At which pressure does the mean nearest-neighbour distance of ScAlBi2O6 (P4/mmm) come to 2.0609 Å, within a tolerance of 0.0010 Å? To answer this, a series of PBE calculations was run in VASP. Calculations are available only at 0, 2, 4 and 6 GPa, so the answer can be given only in terms of these settings.

Starting at 0 GPa, the first run returns 2.0821 Å. It is established that pressure usually brings the atoms closer together. As the value found up to this point is too high, the search continued at 2 GPa, where the calculation gave 2.0745 Å. From a straight line through the last two results, the target should be reached at about 5.6 GPa, and the run at the nearest available setting, 6 GPa, yields 2.0604 Å. This falls within the tolerance around the target of 2.0609 Å, so the search closes after three runs.